Finding a crystal with a given Debye temperature among crystals that contain zinc

We had 13 crystals that contain zinc and wanted one with a Debye temperature of 368.11 K, give or take 20.00 K. Each candidate took its own PBE calculation in GPAW, one after the other.

Earlier calculations had already given us the volume per atom of all the candidates. They are listed here.

```
candidate              volume per atom (Å³)
LiZnP (half-Heusler)                   15.9
ZnGeAs2 (I-42d)                        23.5
Zn2Cd2Te2SeS (Pmm2)                    28.4
Zn2HgTe2Se (I-4m2)                     29.5
ZnAlAu (half-Heusler)                  18.8
ZnSnAsP (Pmm2)                         24.6
LiZnAs (half-Heusler)                  17.7
ZnHgS2 (P3m1)                          23.5
LiZnN (half-Heusler)                   10.0
TiZn3 (Cu3Au type)                     15.0
MgZnBeTe3 (P3m1)                       28.7
ZnCdTe2 (I-42d)                        32.4
ZnSiN2 (P3m1)                          10.8
```

Earlier results for crystals that contain zinc showed that those with a larger volume per atom mostly had a lower Debye temperature. We used that to guide the choice.

We started with ZnAlAu, which gave 167.56 K.

That was too low, so the next crystal had a smaller volume per atom. It was ZnSiN2, with 10.8 Å³, and it gave 663.31 K.

The linear estimate from the last two results gave a volume per atom of about 15.6 Å³ for the target. Nearest among the rest was LiZnP, at 15.9 Å³, with a result of 490.48 K.

A straight line through the last two results put the target at a volume per atom of about 19.5 Å³. Of the crystals left, LiZnAs came nearest, with 17.7 Å³, and it gave 373.11 K.

LiZnAs met the target with 373.11 K, after four runs.